**Which number of layers gives the wanted minimum direct gap for PbO (P4/nmm)**

Target: a minimum direct gap of 1.96 eV for PbO (P4/nmm), within 0.02 eV. The setting to vary is the number of layers. All runs use rVV10 in VASP. The search is limited to 1, 2, 3 and 4 layers. Runs cannot be made at any other setting.

The opening run uses 2 layers. It yields 2.11 eV. That is too high. The direction is not yet known. A second run goes at 1 layer. It gives 2.46 eV.

The value moved away from the target. So the search turns round, to 3 layers. The result is 2.00 eV. Right direction, too small a step. The search continues at 4 layers. It gives 1.95 eV. This is within the tolerance. The search ends.